ScTaS2 (P-3m1): biaxial strain in the (11-20) plane required for a given density

For ScTaS2 (P-3m1), the density is to be brought to 6.934 g/cm³, within 0.020 g/cm³, by choice of biaxial strain in the (11-20) plane. Each run is a calculation with SevenNet-l3i5 in SevenNet. The calculations are restricted to the settings 0, +1.5, +3 and +4.5 %.

Starting at +1.5 % gives 7.220 g/cm³.

With the value too high, the next setting is chosen on the side indicated by physics: stretching a crystal usually lowers its density. This gives +4.5 %, with the result 6.930 g/cm³. The result lies within the tolerance, and the search stops here, after two runs.